Here the question is which of 8 films with (11-20) faces reaches an electron affinity of 4.052 eV, within 0.040 eV. The candidates are calculated with PBEsol in GPAW 26.7.0 with local orbitals, one at a time.

For each candidate, the band gap is known from earlier calculations:

| candidate | crystal structure | film | band gap (eV) |
|---|---|---|---|
| GaAgTeSe(11-20) | P3m1 | 3.8 Å | 1.717 |
| GaAuTeSe(11-20) | R3m | 4.3 Å | 1.645 |
| Ga2CS(11-20) | R3m | 5.3 Å | 0.334 |
| GeS(11-20) | R3m | 5.6 Å | 0.643 |
| Cs2HF(11-20) | R-3m | 8.6 Å | 2.486 |
| GaInSbAs(11-20) | P3m1 | 8.6 Å | 1.030 |
| Pb2SeS(11-20) | R-3m | 4.2 Å | 1.601 |
| MgCdS2(11-20) | – | 8 Å, S at the surface | 2.392 |

Among films with (11-20) faces, earlier results show a general pattern: where the band gap is larger, the electron affinity is mostly smaller. This helps guide the search.

1. Our first choice is GaAuTeSe(11-20), and its electron affinity turns out to be 3.632 eV.
2. That is too low, so the next candidate should have a smaller band gap: Pb2SeS(11-20), at 1.601 eV. It gives 3.072 eV.
3. Contrary to the rule of thumb, Pb2SeS(11-20) takes us further from the target. This shows that the band gap is not the only thing that matters, and we go on. As the value falls short of the target, a crystal with a smaller band gap is chosen next. This is GeS(11-20), at 0.643 eV, and the result is 4.029 eV.

This crystal therefore meets the target, and the search stops after three runs.